**Searching crystals of space group C2/m that contain oxygen for the desired transverse speed of sound**

This section follows a search through 10 crystals of space group C2/m that contain oxygen for a transverse speed of sound of 2.40 km/s, with a tolerance of 0.07 km/s, where each candidate was calculated in turn with rigid-ion Morse in LAMMPS.

Earlier calculations give the mean nearest-neighbour distance of every candidate, and these values are collected in the following table.

```
candidate   mean nearest-neighbour distance (Å)
Mg3Zn2O5                                 2.0962
Al4GeO8                                  1.7595
ZrSi2GeO8                                1.8179
Ba2Sn3O8                                 2.1297
Ti2SiGeO8                                1.8654
Mg4NiO5                                  2.1095
Si6GeSnO16                               1.8021
Ca2Ge3O8                                 1.9214
Mg2SiGeO6                                1.8945
Mg2Ge3O8                                 1.8713
```

Since earlier results for crystals of space group C2/m that contain oxygen mostly pair a larger mean nearest-neighbour distance with a lower transverse speed of sound, candidates were chosen with this in mind.

The search begins with Mg2Ge3O8, which gives a transverse speed of sound of 3.50 km/s.

Since the result lies above the target, the next candidate has a larger mean nearest-neighbour distance. It is Mg3Zn2O5, at 2.0962 Å, and it gives 4.57 km/s.

Contrary to the rule of thumb, Mg3Zn2O5 takes the value further from the target, which shows that the mean nearest-neighbour distance does not decide everything, and the search continues. Since the result lies above the target, the next candidate has a larger mean nearest-neighbour distance. It is Ba2Sn3O8, at 2.1297 Å, and it gives 2.39 km/s.

This crystal meets the target within the tolerance and ends the search.